## Finding the strain along [110] under uniaxial stress that gives Sr2TiSnO6 (Fm-3m) a chosen mean nearest-neighbour distance

I tried to determine the strain along [110] under uniaxial stress at which Sr2TiSnO6 (Fm-3m) reaches a mean nearest-neighbour distance of 2.1195 Å, allowing a deviation of 0.0010 Å. All runs were done with rigid-ion Morse in LAMMPS. I could only run the calculations at -2.4, -1.6, -0.8 and 0 %.

At 0 %, where I began, the value came out as 2.1378 Å. The value so far was too high. Since stretching a crystal usually moves its atoms apart, I moved to -1.6 %, which gave 2.1230 Å. That step was in the right direction, though not large enough, so I kept going to -2.4 %. There I got 2.1158 Å. My search ended without a suitable setting. The target of 2.1195 Å falls between the results of -2.4 % and -1.6 %, and since these are neighbours, there is nothing in between to try. The closest result is 2.1230 Å, for -1.6 %. Interpolating linearly, I would expect the target at about -1.99 %.